Search over share of Al replaced by Ga for Al2O3 (R-3c), target band gap 2.380 eV within 0.200 eV, using WC in SIESTA. The settings are limited to 0, 25, 50, 75 and 100 %.

The first setting, 0 %, gives 5.929 eV.

Too high at the first run, which used the outermost setting. The next run therefore uses 50 % and gives 3.652 eV.

A straight line through the last two runs reaches the target near 78 %. The nearest available setting is 75 %, which gives 3.065 eV.

The step went the right way but not far enough. 100 % gives 2.411 eV.

This lies within tolerance. No further runs are needed.